Finding a target strain normal to the plane for AlAg2BS4 (I-4) by varying the biaxial strain in the (001) plane

We want to find the biaxial strain in the (001) plane at which AlAg2BS4 (I-4) has a strain normal to the plane of 1.2 %, allowing 0.2 % either way. Each run is a calculation with MACE-MPA-0 in MACE 0.3.16. Runs are available at -1.5, -0.75, +0.75 and +1.5 % and at no other settings.

Our starting point is +0.75 %, which gives -1.1 %.

The value so far is too low. We know that a crystal that is stretched in a plane usually gets thinner across it, so the next setting to try is -0.75 %. It gives 1.1 %.

That result is close enough to 1.2 %, and we can stop.